This part of the data set asks at which strain along [010] under uniaxial stress the band gap of HfTi3O8 (C222) reaches 2.22 eV, within 0.01 eV. The answer comes from calculations with LDA in Quantum ESPRESSO 7.5. Calculations exist at -1.2, 0, +1.2 and +2.4 %. Settings in between were not run.

A first run is made at 0 %. It gives 2.28 eV. The result lies above the target. To learn which way to go, a second run is made at -1.2 %, giving 2.22 eV. The result is within the tolerance, so the search stops here.